### Finding the biaxial strain in the (001) plane that gives InAgSe2 (I-42d) a chosen volume per atom

We want the volume per atom of InAgSe2 (I-42d) at 29.28 Å³, within 0.03 Å³. Calculations with PET-OMat-S in UPET 0.3.1 tell us which biaxial strain in the (001) plane achieves this. Runs are available at -2, -1, 0, +1 and +2 % and at no other setting, so the answer must be one of these.

The first run, at +1 %, gives 29.14 Å³. The value so far is too low. Since stretching a crystal usually gives it more volume, we move to +2 %, which gives 29.27 Å³. This is within the tolerance, so the search stops here.